The question addressed was which of 10 crystals of three elements would have a maximum zone-centre phonon frequency without LO shift of 326 cm⁻¹ with a tolerance of 30 cm⁻¹. Calculations with r2SCAN+D3(BJ) in the unnamed code were performed on one candidate at a time.

The following table records the mean nearest-neighbour distance of the candidates, taken from calculations made earlier.

```
candidate	structure	mean nearest-neighbour distance (Å)
Al2Cd2Se5	P-3m1	2.489
H2C3S2	P2_1/c	1.307
Ti3Te5Se	R3	2.660
AlAgO2	P3m1	1.968
BiTeBr	P6_3mc	3.048
SiGeO4	I4_1/a	1.661
ZrPt3S8	P-3m1	2.410
Sn3SeS5	R3	2.581
Sc2VN3	P-3m1	2.148
CuPN2	I-42d	1.753
```

Earlier results for crystals of three elements showed that those with a larger mean nearest-neighbour distance mostly had a lower maximum zone-centre phonon frequency without LO shift, and this guided the choice of candidates.

The first candidate was AlAgO2, whose maximum zone-centre phonon frequency without LO shift came out as 690 cm⁻¹.

The value lay above the target, so the search moved to a larger mean nearest-neighbour distance. For ZrPt3S8, with 2.410 Å, the calculation gave 350 cm⁻¹.

The search concluded with ZrPt3S8, whose value of 350 cm⁻¹ met the target.